Which of 11 crystals that contain arsenic had an elastic constant C11 of 282.5 GPa, within 8.0 GPa? To find out, we calculated the elastic constant C11 of one candidate at a time, using PBEsol in VASP. The volume per atom of each candidate was already known from earlier calculations. We listed these values in the table below.

```
candidate	volume per atom (Å³)
CdSiAs2 (I-42d)	23.78
Lu2AsPO8 (I-4m2)	11.81
Ga4B2Sb3As3 (P3m1)	22.43
Ga4InAs5 (I-4m2)	23.73
Al3CuAs2S2 (P-4m2)	20.40
Sr3LiAsO6 (R-3c)	12.95
Al2GaAs3 (P3m1)	22.85
ZrCoAs (half-Heusler)	16.00
AlHgAsSe (R3m)	25.47
CaAlAsO (P6_3mc)	18.37
B5As2P3 (R3m)	12.37
```

Our choice was guided by earlier results for crystals that contain arsenic. In those, a larger volume per atom had mostly come with a lower elastic constant C11. We started with CaAlAsO. Its elastic constant C11 was 141.0 GPa. The last value was too low, so we looked for a smaller volume per atom. With 11.81 Å³, Lu2AsPO8 fit, and it gave 282.5 GPa. That was close enough, and we had found the crystal we were after.